The question here is at which share of Ag replaced by Li the formation energy of Cu2Ag3Cl5 (C2/m) reaches −1.07 eV/atom, within 0.04 eV/atom. We answer it with calculations using PBE in SIESTA 5.4.2. Results can be looked up for the settings 0, 33.3, 66.7 and 100 %, but not for any intermediate setting.

The first run, at 0 %, gives −0.54 eV/atom.

The first run was made at an extreme setting, and the result was above the target. Only one side of the range is left to try. With 66.7 % the value is −1.09 eV/atom. Since this is within the tolerance, the search is complete.